We look for the pressure at which SrCaZr2O6 (P4/mmm) has a lattice parameter c of 8.04 Å, within 0.01 Å, using rigid-ion Morse in LAMMPS. We can run the calculations at 0, 5, 10, 15 and 20 GPa, and at no other settings.

We start at 0 GPa and obtain 8.28 Å. Our value is too high. It is known that pressure usually shortens the lattice parameters. Following that, we try 10 GPa and obtain 8.15 Å. A straight line through the two latest results hits the target at about 18.5 GPa. The closest setting is 20 GPa, with a result of 8.05 Å. This is within the tolerance, so the search ends here.